Using r2SCAN in the unnamed plane-wave code, I went through 14 crystals of space group P4/mmm that contain molybdenum one at a time to find one with a c-axis Drude plasma energy of 7.5 eV, allowing 0.2 eV. For each candidate, the volume per atom from earlier calculations is shown in the table.

```
candidate  volume per atom (Å³)
Ti3Cu2Mo                 14.809
HfMoSi4                  14.580
Ti3Ni2Mo                 14.170
NbPtMo2                  16.009
AlRu2Mo3                 14.733
NbMo3                    16.141
TaW2Mo                   16.259
Ti2RuMo                  15.040
Ti2NiMo                  14.570
TiMo5                    15.656
NbWMo2                   16.192
Ta2VMo3                  15.881
PtWMo2                   15.448
WMoGe4                   15.043
```

Among crystals of space group P4/mmm that contain molybdenum, earlier results showed volume per atom and c-axis Drude plasma energy mostly rising together: a larger volume per atom usually meant a higher c-axis Drude plasma energy. This guided the choice. First I calculated Ta2VMo3. Its c-axis Drude plasma energy was 7.2 eV. That was too low, so I took a crystal with a larger volume per atom next: NbPtMo2, with a volume per atom of 16.009 Å³. It gave 7.1 eV. The step to NbPtMo2 led away from the target, against expectation, so the volume per atom did not tell the whole story. The search continued. Since the value was too low, I went for NbWMo2, with a larger volume per atom of 16.192 Å³. It came out at 7.5 eV. That matched the target of 7.5 eV within the tolerance, which made this crystal the answer.